For GaCo (CsCl type), we search for the pressure that gives a mean nearest-neighbour distance of 2.452 Å within 0.003 Å. The calculations use r2SCAN in GPAW 26.7.0. Only the settings 0, 5, 10, 15 and 20 GPa are open to calculation.

We start at 0 GPa and obtain 2.470 Å.

The value so far is too high. Since pressure usually brings the atoms closer together, the next run moves to 10 GPa, which gives 2.434 Å.

The last two runs, joined by a straight line, point to about 5.0 GPa. At 5 GPa, the nearest available setting, the result is 2.451 Å.

This lies within the tolerance of the target, so the search ends.